**Screening crystals that contain lutetium by band gap**

Our search covers 13 crystals that contain lutetium. The target is a band gap of 3.4 eV with a tolerance of 0.2 eV. Each step is one calculation with HSE06@PBE in GPAW 26.7.0. The crystal structures were relaxed beforehand with r2SCAN, a different method from the one used for these values. The mean atomic mass is already known for every candidate. It is listed below.

```
candidate    structure  mean atomic mass (u)
Lu2MgO4         I4/mmm                    63
LuAlGa2O6           R3                    44
LuTaO4            Cmmm                    70
LaLuO3            P3m1                    72
LuYSiGeO7           P1                    43
LuYTaNbO8           P2                    55
LuNbO4            Cmmm                    55
Lu4S5O              C2                    88
Cs2LiLuCl6       Fm-3m                    66
LuNbO4            P2/c                    55
LuAgSe2     P2_12_12_1                   110
LuYCl3F3          Fmm2                    53
LuHfNO2           Pmma                    80
```

We can make use of earlier results for crystals that contain lutetium. In those, the mean atomic mass and the band gap mostly move in opposite directions, so a higher mean atomic mass points to a smaller band gap.

The search opens with LuAgSe2, whose band gap turns out to be 2.2 eV. We are below the target, so the next crystal should have a lower mean atomic mass. Lu4S5O fits, with 88 u, and gives 3.5 eV. We stop at Lu4S5O. Its value of 3.5 eV meets the target of 3.4 eV, after two runs in total.